## Screening of crystals of space group P-6m2 for a target formation energy

The task is to find which of 17 crystals of space group P-6m2 has a formation energy of -0.927 eV/atom, within 0.050 eV/atom. The formation energy is calculated for one candidate at a time with PBE+D3(BJ) in GPAW. Values of mean nearest-neighbour distance for each candidate, from earlier calculations, are listed below.

| candidate | mean nearest-neighbour distance (Å) |
|---|---|
| VBi2SbI2 | 3.03 |
| ScB3N4 | 1.65 |
| VBiS4 | 2.57 |
| SbAs2PI2 | 2.91 |
| VCrS4 | 2.31 |
| ReTeSe | 2.61 |
| MnCdAsCl | 2.62 |
| WTeSe | 2.63 |
| NbPF | 2.41 |
| TaWMo2S8 | 2.42 |
| VTeSe | 2.58 |
| TaSbAs2Cl2 | 2.76 |
| ScIn2BiP2 | 2.71 |
| TaAlO4 | 2.02 |
| GaInTe2 | 2.69 |
| ZrMoS4 | 2.48 |
| BiSbS4 | 2.75 |

Earlier results for crystals of space group P-6m2 show that those with a larger mean nearest-neighbour distance mostly have a higher formation energy. This guides the choice of candidates.

1. First run: VBiS4, with a formation energy of -0.341 eV/atom.
2. Too high. Moving to a smaller mean nearest-neighbour distance, the next run is VCrS4 (mean nearest-neighbour distance 2.31 Å), with a result of -0.898 eV/atom.

With this result the target of -0.927 eV/atom is met. This is the crystal sought.